The task is to find which of 14 crystals of space group C222 has a minimum direct gap of 2.65 eV, within 0.20 eV. The minimum direct gap is calculated for one candidate at a time, with PBEsol in GPAW 26.7.0. The calculations use crystal structures that had already been relaxed with another method, r2SCAN. For each candidate, the mean atomic mass is known in advance, as the following table shows.

```
candidate     mean atomic mass (u)
ZnBe2Br6                      62.5
Al4Cu2AsPSe4                  54.7
ZnBe2H6                        9.9
Si2GeO6                       25.0
Ge2SnO6                       40.0
Zn3Te2Se                      88.4
ZnBe2Cl6                      32.9
ZrHfTi2O8                     41.1
Mg3Te2Se                      67.8
ZnCd3HgTe4Se                 119.3
Sc4Cu2AsPSe4                  60.7
GePb2O6                       64.8
ZnCd3PbTe4Se                 119.9
ZnBe2F6                       21.9
```

To decide which candidate to try, we rely on earlier results for crystals of space group C222, in which those with a higher mean atomic mass mostly have a smaller minimum direct gap.

1. The first candidate is GePb2O6, whose minimum direct gap comes out at 0.82 eV.
2. Since the result is below the target, we turn to a crystal with a lower mean atomic mass, namely ZnBe2Cl6 (32.9 u). It gives 4.65 eV.
3. Taking the last two results as points on a straight line places the target at a mean atomic mass near 49.6 u. With 54.7 u, Al4Cu2AsPSe4 is the nearest remaining candidate. It gives 0.72 eV.
4. The linear estimate from the last two results is a mean atomic mass of roughly 44.0 u. Among those left, ZrHfTi2O8, at 41.1 u, is nearest, and its calculation gives 2.25 eV.
5. A straight line through the last two results puts the target at a mean atomic mass of about 37.5 u. Of the candidates left, Ge2SnO6 comes nearest with 40.0 u, and it gives 2.58 eV.

The search is thus finished after five runs, since this crystal is the one we set out to find.